You wanted to know which of the 13 crystals of space group Pmm2 that contain bromine has a mean nearest-neighbour distance of 2.869 Å, within 0.020 Å. Since the mean nearest-neighbour distance has to be calculated for one candidate at a time, I ran them one after another with PBE+D3(BJ) in VASP 6.6.1.

Below is a table of the candidates with their mean atomic mass, known in advance.

```json
[
  {"candidate": "LaVBr2N2", "mean atomic mass (u)": 62.9},
  {"candidate": "ScNbBr2N2", "mean atomic mass (u)": 54.3},
  {"candidate": "SrHgPBr", "mean atomic mass (u)": 99.8},
  {"candidate": "V2BrClO2", "mean atomic mass (u)": 41.5},
  {"candidate": "LaBiBr2N2", "mean atomic mass (u)": 89.3},
  {"candidate": "LaNbBr2N2", "mean atomic mass (u)": 69.9},
  {"candidate": "Al2Se2BrCl", "mean atomic mass (u)": 54.5},
  {"candidate": "Hf2BrN2Cl", "mean atomic mass (u)": 83.4},
  {"candidate": "ZnCdI2Br2", "mean atomic mass (u)": 98.6},
  {"candidate": "ZrHfBr2N2", "mean atomic mass (u)": 76.3},
  {"candidate": "Ti2IBrN2", "mean atomic mass (u)": 55.1},
  {"candidate": "SrPbAsBr", "mean atomic mass (u)": 112.4},
  {"candidate": "VBiAs2Br2", "mean atomic mass (u)": 94.9}
]
```

The choice was guided by earlier results for crystals of space group Pmm2 that contain bromine, where those with a higher mean atomic mass mostly also have a larger mean nearest-neighbour distance.

To begin with I took V2BrClO2, which gave 2.108 Å.

This was too low, which called for a higher mean atomic mass. I chose SrPbAsBr at 112.4 u, and the result was 2.875 Å.

That matches 2.869 Å, so this crystal is the one the search was after.